### Value of shear strain between [001] and [010] giving a required mean nearest-neighbour distance for CoNi4Ru3 (P2/m)

At which shear strain between [001] and [010] does the mean nearest-neighbour distance of CoNi4Ru3 (P2/m) reach 2.5154 Å, within 0.0006 Å? Calculations with SevenNet-l3i5 in SevenNet 0.13.0 answer this. Runs are possible only at the following settings: 0, +1.12, +2.25 and +3.38 %.

First run at 0 %: 2.5274 Å. The result of the first run, made at an end of the range, is too high. Only settings on one side are left, and +1.12 % comes next, giving 2.5262 Å. Going further, to +3.38 %, gives 2.5153 Å. This meets the target within the tolerance. The search ends after three runs. Between the runs, 2.5154 Å is reached at about +3.36 % by interpolation.